# Adjusting the share of Nb replaced by Zr to obtain the required lattice parameter c in NbAs (I4_1md)

The aim is to find the share of Nb replaced by Zr at which the lattice parameter c of NbAs (I4_1md) reaches 11.8280 Å, to within 0.0020 Å. This is answered with PBE calculations in Quantum ESPRESSO 7.5. Runs may be carried out at 0, 5.56, 10 and 25 %, and at no other settings.

Starting at 5.56 % yields 11.8229 Å. This is below the target, and a single run does not show which way to move, so a second run is made at 0 %. It gives 11.7572 Å. The change was in the wrong direction. A run on the opposite side, at 25 %, gives 12.0008 Å.

Since the target falls between the values at 5.56 % and 25 %, a run at 10 %, which sits between them, comes next. This gives 11.8284 Å. The target is reached to within tolerance, and the search ends. By interpolation between the calculated points, the value would equal 11.8280 Å at roughly 9.68 %.